### Strain along [110] under uniaxial stress as a control on the band gap of Ba2HfTiO6 (P4/mmm)

Using SCAN in VASP, we searched for the strain along [110] under uniaxial stress giving a band gap of 2.70 eV for Ba2HfTiO6 (P4/mmm), to within 0.01 eV. The structures had been relaxed beforehand with PBEsol. Runs were possible only at 0, +0.8, +1.6 and +2.4 %.

At 0 %, the first result was 2.75 eV. Because the first run, at an extreme setting, already gave a value that was too high, the search could only move in one direction. +1.6 % came next and gave 2.66 eV. From a straight line through the last two points, the target lay at about +0.89 %. The run at +0.8 %, the nearest setting, gave 2.71 eV. The value was within the tolerance, which ended the search.